GeSiC2 (P-6m2): minimum direct gap against biaxial strain in the (0001) plane

We seek the biaxial strain in the (0001) plane at which GeSiC2 (P-6m2) has a minimum direct gap of 1.43 eV, to within 0.01 eV. The minimum direct gap is calculated with PBE+D3(BJ) using VASP. Consider only -0.75, 0, +0.75 and +1.5 %, since runs at any other setting are not possible here.

The run at 0 % returns 1.53 eV. Since the value is too high and one run does not fix the direction, a second point is taken at +1.5 %. It gives 1.42 eV. This lies within the tolerance, and the search ends. The exact value 1.43 eV corresponds, by interpolation between runs, to about +1.364 %.